# A search of films that contain antimony by surface energy

The question is which of 11 films that contain antimony has a surface energy of 0.910 J/m², within 0.020 J/m². I calculated the surface energy for one candidate at a time, with PBE in VASP. From earlier calculations we have the mean nearest-neighbour distance for each candidate:

<table>
<tr><th>candidate</th><th>crystal structure</th><th>film</th><th>mean nearest-neighbour distance (Å)</th></tr>
<tr><td>Ga2InSb3(010)</td><td>Imm2</td><td>6.7 Å</td><td>2.7206</td></tr>
<tr><td>AlGaInSb3(11-20)</td><td>P3m1</td><td>4.5 Å</td><td>2.6814</td></tr>
<tr><td>KSb(010)</td><td>P2_1/c</td><td>17.7 Å</td><td>3.2145</td></tr>
<tr><td>Al2SbP(11-20)</td><td>R3m</td><td>12.4 Å</td><td>2.4477</td></tr>
<tr><td>In5SbAsP3(11-20)</td><td>R3m</td><td>6.5 Å</td><td>2.6161</td></tr>
<tr><td>MgPtSb(110)</td><td>half-Heusler</td><td>6.7 Å</td><td>2.6767</td></tr>
<tr><td>CaZn2Sb2(11-20)</td><td>P-3m1</td><td>4.5 Å</td><td>2.7596</td></tr>
<tr><td>Al4SbAsP2(11-20)</td><td>R3m</td><td>8.1 Å</td><td>2.4209</td></tr>
<tr><td>GaIn3Sb4(010)</td><td>Cm</td><td>11.6 Å</td><td>2.7764</td></tr>
<tr><td>NaSbO3(10-11)</td><td>R-3</td><td>9.0 Å</td><td>2.0457</td></tr>
<tr><td>Ru2Sb2TeS(001)</td><td>P2_1</td><td>18.0 Å</td><td>2.4809</td></tr>
</table>

The choice was guided by earlier results for films that contain antimony. In those, a larger mean nearest-neighbour distance mostly came with a lower surface energy.

Ga2InSb3(010) came first. Its surface energy is 0.436 J/m². That is too low. So the next candidate has a smaller mean nearest-neighbour distance: Al4SbAsP2(11-20), at 2.4209 Å. It gives 0.613 J/m². Too low, so I picked NaSbO3(10-11), whose mean nearest-neighbour distance is smaller at 2.0457 Å. Its result is 0.918 J/m². So this is the crystal that meets 0.910 J/m².